Among 8 crystals of the CsCl type that contain lithium, we look for one with a bulk modulus of 12.42 GPa, within 1.00 GPa. The bulk modulus is calculated with PET-OMAD-S in UPET for one candidate after another. Earlier calculations have already provided the volume per atom for all candidates. They are collected in the following table.

| candidate | volume per atom (Å³) |
|---|---|
| SrLi | 36.5 |
| LiHg | 17.2 |
| LiAg | 15.0 |
| LiMg | 19.8 |
| BaLi | 40.5 |
| LiPb | 21.6 |
| LiTl | 19.9 |
| LiPd | 12.7 |

To choose the next candidate, we use a trend seen in earlier results for crystals of the CsCl type that contain lithium: where the volume per atom is larger, the bulk modulus is mostly lower.

Our first candidate, LiTl, has a bulk modulus of 31.75 GPa. Since we are above the target, we choose a crystal with a larger volume per atom. LiPb, at 21.6 Å³, gives 33.74 GPa. For LiPb, the result went the wrong way despite the rule of thumb. Clearly the volume per atom does not decide everything, and the search goes on. Since we are above the target, we choose a crystal with a larger volume per atom. SrLi, at 36.5 Å³, gives 12.15 GPa. This value is within the tolerance, so this crystal is the one we wanted.